Adjusting biaxial strain in the (001) plane to reach a target in-plane stress for Si4Ge3Sn (Pm)

Using PET-OMat-S in UPET, I search for the biaxial strain in the (001) plane that gives Si4Ge3Sn (Pm) an in-plane stress of -1.553 GPa, with a tolerance of 0.300 GPa. In this workflow I am limited to the settings -2, -1, +1 and +2 %.

I start at +2 %, which gives 2.806 GPa. So far the result has been too high. More stretching needs more tensile stress, which is why I chose +1 % for the next run. The result was 1.453 GPa.

Drawing a straight line through the last two points, I expect the target at about -1.2 %. The run at -1 %, the nearest setting, gives -1.547 GPa. The value is within the tolerance, which completes the search in three runs.